Among 12 crystals of space group Amm2, a crystal with an estimated Vickers hardness of 23.0 GPa, within 0.6 GPa, is sought. Calculations with PBEsol in VASP 6.6.1 are carried out for one candidate after another.

The bulk modulus of each candidate, known from earlier calculations, is listed in the following table.

| candidate | bulk modulus (GPa) |
|---|---|
| Ga4AsP3 | 81.2 |
| GaIn3Sb2P2 | 54.4 |
| Al3GaSb3As | 55.7 |
| Al2In2SbAs2P | 60.8 |
| GaIn3As2P2 | 63.2 |
| Al4As3P | 75.8 |
| Al2In2As3P | 66.6 |
| Si5Ge3 | 84.8 |
| B4SbP3 | 146.8 |
| Al3GaSb4 | 53.4 |
| AlB3As4 | 110.7 |
| B4AsP3 | 161.8 |

Earlier results for crystals of space group Amm2 show that those with a higher bulk modulus mostly have a higher estimated Vickers hardness. This was used to guide the choice of candidates. For the first candidate, Al2In2SbAs2P, a value of 4.6 GPa is found. A crystal with a higher bulk modulus is required, as the last value is too low. B4AsP3, whose bulk modulus is 161.8 GPa, yields 23.1 GPa. The target of 23.0 GPa is matched within the tolerance by this crystal, and the search was closed after two runs.